Let's find a crystal among 14 crystals of space group Cmc2_1 whose band gap is 2.79 eV, within 0.10 eV. We run Quantum ESPRESSO with PBEsol on one candidate at a time. The table below gives the mean atomic mass of each candidate, which we know in advance.

| candidate | mean atomic mass (u) |
|---|---|
| Ga4CO4 | 39 |
| Cs2VAgO4 | 61 |
| Ba2InSbTe5 | 128 |
| TaNb2N5 | 55 |
| ZnCd2S3 | 64 |
| AlGaInN3 | 42 |
| Ag2GeO3 | 56 |
| Ba2InSbSe5 | 101 |
| Cd2HgS3 | 87 |
| GePb3C2 | 120 |
| Ba2InSbS5 | 75 |
| HfGeTe4 | 127 |
| GeSb2O5 | 50 |
| BaSrCdP2 | 80 |

Earlier results for crystals of space group Cmc2_1 show that those with a higher mean atomic mass mostly have a smaller band gap, and we use this to guide the choice.

Starting with Ba2InSbSe5, the band gap is 0.71 eV. With the value below the target, Ga4CO4 is tried next for its lower mean atomic mass of 39 u. The result is 2.76 eV. That matches the target of 2.79 eV, and we can stop after two runs.